For Bi4BrNO4 (C2/m), the strain along [010] under uniaxial stress was sought at which the mean nearest-neighbour distance equalled 2.308 Å to within 0.001 Å. The runs used PET-OMat-S+D3(BJ) in UPET 0.3.1. The workflow allowed runs at -4.5, -3, -1.5 and 0 % and at no other settings.

Starting at 0 %, the calculated value was 2.325 Å. At this point the result was too high. It is known that stretching a crystal usually moves its atoms apart. The search therefore moved to -1.5 %, which gave 2.319 Å. A straight line through the last two runs reached the target at about -4.2 %. The nearest setting available was -4.5 %, which gave 2.308 Å. This met the tolerance, and no further runs were needed. In total, three runs were made.

The table below lists every run described above, in the order in which it was carried out.

| strain (%) | mean nearest-neighbour distance (Å) |
|---|---|
| 0 | 2.325 |
| -1.5 | 2.319 |
| -4.5 | 2.308 |